Goal: a transverse speed of sound of 2.55 km/s (within 0.05 km/s) for In6SbAs4P (Cm), to be reached by adjusting the share of In replaced by Al. All runs used PBEsol in the unnamed code. We could run the calculations at 0, 33.3, 50, 83.3 and 100 %, and at no other settings.

The series began at 100 %, with a result of 3.19 km/s. The first run had used a setting at one end of the range, and its result was too high. Only settings on one side were left, so 83.3 % came next. It gave 2.95 km/s. A linear estimate placed the target at about 55 %. The run was made at 50 % instead, as the nearest possible setting, and gave 2.58 km/s. The search ended here, since the result was inside the tolerance. Total: three runs.